### Matching a target electron affinity among films that contain bromine

This brief searches 14 films that contain bromine for one whose electron affinity is 1.29 eV, to within 0.10 eV. Each candidate is calculated in turn with HSE06@PBE, using GPAW. The structures used here come from an earlier relaxation with r2SCAN.

Below, the band gap of each candidate is given as found in earlier calculations.

```
candidate        crystal structure    film  band gap (eV)
MgInBr3(001)                  Pnma   7.6 Å           3.86
CsGeBr2Cl(010)                  Cm  12.0 Å           3.45
NaBrO3(001)                  P2_13  13.3 Å           6.20
K2PtBr6(111)                 Fm-3m  18.3 Å           2.23
AgBr(110)                rock salt  14.0 Å           2.03
Rb2SnBr6(111)                Fm-3m   6.1 Å           2.84
Cs2SnBr6(111)                Fm-3m  12.5 Å           2.71
LiBr(001)                rock salt  13.8 Å           5.98
Cs2SeBr6(111)                Fm-3m   6.2 Å           3.00
CsAuBr3(100)                I4/mmm  11.5 Å           1.61
KBrO3(11-20)                   R3m   5.9 Å           6.06
Cs3BrCl2(11-20)              P-3m1   9.9 Å           5.00
CaBrCl(110)                   P2/m  14.2 Å           5.89
KAgBr2(10-10)                P-3m1   3.7 Å           3.59
```

Earlier results for films that contain bromine show that those with a larger band gap mostly have a smaller electron affinity. This guides the choice of candidates.

First in line is AgBr(110), with a calculated value of 4.44 eV. This is too high, so a crystal with a larger band gap is tried next: Cs3BrCl2(11-20), whose band gap is 5.00 eV. It gives 1.12 eV. This is too low, so a crystal with a smaller band gap is tried next: MgInBr3(001), whose band gap is 3.86 eV. It gives 2.76 eV. The search ends here without a match. From the results so far and the rule that guided the search, the wanted crystal should have a band gap between 3.86 eV and 5.00 eV, but none of the untried candidates falls in that range. The closest result came from Cs3BrCl2(11-20), at 1.12 eV.